**Selection of a crystal with a given volume per atom from crystals that contain lanthanum**

This page records a search among 10 crystals that contain lanthanum for a volume per atom of 11.851 Å³, within 0.600 Å³. Each candidate is calculated in turn with r2SCAN in VASP.

The table below gives the known mean atomic mass of every candidate.

```
candidate,structure,mean atomic mass (u)
La2TiS2N2,P-6m2,60
La2BiN,P4/nmm,125
La3Ni2,R-3,107
LaIrGe,I4_1md,135
LaYTaNbO8,P2,52
LaYAl2O6,I-42m,38
La2ScBiO6,Fm-3m,63
LaAgSb2,P4/nmm,123
LaLuAl2O6,Pm,46
LaScAl4,F-43m,49
```

Earlier results for crystals that contain lanthanum show that those with a higher mean atomic mass mostly have a larger volume per atom. This was used to guide the choice of candidates. A first calculation for LaIrGe yields 22.709 Å³. With the result above the target, La2ScBiO6 is calculated next, as its mean atomic mass of 63 u is lower. This yields 15.362 Å³. Too high a value is found, so the search moves to a lower mean atomic mass. For LaLuAl2O6, with 46 u, 12.092 Å³ is obtained. The target of 11.851 Å³ is met within the tolerance, so this crystal is the one that was looked for.